### Solution: tuning the density of Mg2TiO4 (Imma) through the biaxial strain in the (001) plane

Problem: at which biaxial strain in the (001) plane does the density of Mg2TiO4 (Imma) reach 3.52 g/cm³, within 0.01 g/cm³? I answer this with PBEsol calculations in VASP. For the calculations, I am limited to -1.5, 0, +1.5 and +3 %.

My first calculation is at 0 %, and the result is 3.56 g/cm³. The result is too high. I know that stretching a crystal usually lowers its density, so the next setting is +3 %. It gives 3.48 g/cm³. The straight line through the last two runs crosses the target at about +1.5 %. I therefore calculate at +1.5 %, the nearest setting, which yields 3.52 g/cm³. The result lies within the tolerance, and I end the search.